Finding a crystal with a chosen density of states near the Fermi level among crystals of three elements

This search covers 12 crystals of three elements. The target is a density of states near the Fermi level of 0.233 states/eV per atom, within 0.010 states/eV per atom, calculated with PBEsol+D3(BJ) in VASP for one candidate at a time.

Each candidate's mean atomic mass is known beforehand and given in the table.

| candidate | mean atomic mass (u) |
|---|---|
| SiGe2Sn3 (P3m1) | 88.2 |
| SiSnPb8 (Cm) | 180.4 |
| AlAgSe2 (R3m) | 73.2 |
| As2TeC2 (P-3m1) | 60.3 |
| LaInN2 (P4/mmm) | 70.4 |
| GePb3C2 (P3m1) | 119.7 |
| ZnGeN2 (P-6m2) | 41.5 |
| Li2AuSn (F-43m) | 82.4 |
| LuInN2 (P4/mmm) | 79.5 |
| SiGe2Pb3 (P3m1) | 132.5 |
| ZnSiN2 (P-6m2) | 30.4 |
| Ga3BiP2 (P3m1) | 80.0 |

Earlier results for crystals of three elements show that those with a higher mean atomic mass mostly have a lower density of states near the Fermi level. This guides the choice of candidates.

1. First, Ga3BiP2 is calculated, giving 0.189 states/eV per atom.
2. The result falls short of the target, so the search turns to a lower mean atomic mass. With As2TeC2, whose mean atomic mass is 60.3 u, the value is 0.229 states/eV per atom.

This lies within the tolerance of the target, and the crystal is the one looked for. The search ends after two runs.